Using PBEsol in SIESTA, I calculate the longitudinal speed of sound of 10 crystals of three elements one at a time until one reaches 2.5 km/s within 0.1 km/s.

The table gives the volume per atom of each candidate, taken from earlier calculations.

```
candidate         structure  volume per atom (Å³)
KICl2                  R-3m                  31.0
Ga2CS                  P3m1                  16.1
KMg2Ga                F-43m                  25.7
MgAuSn         half-Heusler                  22.4
Cd3PbS4               Pm-3m                  21.4
TaFeSb         half-Heusler                  17.1
CsSrH3     cubic perovskite                  22.3
TiCr3N4               Pm-3m                   8.8
ZrSn3S8                R-3m                  23.1
Cs4SnS4               P-43m                  37.2
```

For crystals of three elements, earlier results link a larger volume per atom to a lower value of longitudinal speed of sound in most cases. I pick candidates with this in mind.

First I calculate TiCr3N4 and get 8.9 km/s. Too high, so I move to a larger volume per atom and pick Cs4SnS4 (37.2 Å³). The result is 2.5 km/s. This crystal meets the target, and I end the search.